Using SevenNet-l3i5+D3(BJ) in SevenNet, we look for a crystal with a volume per atom of 10.94 Å³, within 0.70 Å³, among 12 crystals of space group P-3m1. The candidates are calculated one by one. We already know the mean atomic mass of all candidates. They are listed below.

| candidate | mean atomic mass (u) |
|---|---|
| CaMg2Sb2 | 66.4 |
| CeCuGeH | 69.3 |
| GaInCu2O4 | 47.0 |
| Ba3Hf2SnO9 | 68.8 |
| LuScF6 | 41.7 |
| Mg2Al2Se5 | 55.3 |
| Y2O3 | 45.2 |
| Zr2TiO6 | 36.3 |
| La2O3 | 65.2 |
| Sc2O3 | 27.6 |
| Ga2TeSe | 86.5 |
| ZrSnS4 | 56.4 |

We pick candidates with one trend in mind. In earlier results for crystals of space group P-3m1, a higher mean atomic mass mostly came with a larger volume per atom.

First we calculate CaMg2Sb2 and obtain 27.54 Å³. That is too high, so the next candidate should have a lower mean atomic mass: Sc2O3, with 27.6 u. It gives 11.05 Å³. This lies within the tolerance of the target, so we have found our crystal.